One at a time, 11 crystals of space group Cm are calculated with r2SCAN in VASP 6.6.1 until one reaches a mean nearest-neighbour distance of 2.547 Å, within 0.020 Å. The table lists the known mean atomic mass of each candidate.

| candidate | mean atomic mass (u) |
|---|---|
| Nb3V2N5 | 45.06 |
| ZnHg3Se4 | 122.88 |
| Ge2Bi2S5 | 80.39 |
| Al3Ga3Sb2As4 | 69.44 |
| HfTi5C3N3 | 41.32 |
| AlGa3In2Sb3As3 | 87.99 |
| Ni5Pd3B4 | 54.66 |
| AlGaInAs3 | 72.72 |
| Ga5SbAs3P | 72.61 |
| MgZnHgTe3 | 112.18 |
| Al2GaAuSb4 | 100.96 |

Within crystals of space group Cm, earlier results indicate that the mean nearest-neighbour distance is mostly larger where the mean atomic mass is higher. This guides which candidate comes next. For Ni5Pd3B4, the first candidate, the mean nearest-neighbour distance comes out as 2.056 Å. Since the result lies below the target, MgZnHgTe3 comes next, with a higher mean atomic mass of 112.18 u. Its value is 2.705 Å. A straight line through the last two results puts the target at a mean atomic mass of about 98.18 u. Of the remaining candidates, Al2GaAuSb4 comes nearest, at 100.96 u, and gives 2.653 Å. The last two results, joined by a straight line, place the target at a mean atomic mass of about 78.09 u. Ge2Bi2S5, at 80.39 u, is nearest and gives 2.511 Å. Linear estimate: a mean atomic mass of about 85.60 u. Nearest remaining candidate: AlGa3In2Sb3As3, at 87.99 u, giving 2.548 Å. The search ends here. This crystal meets the target of 2.547 Å.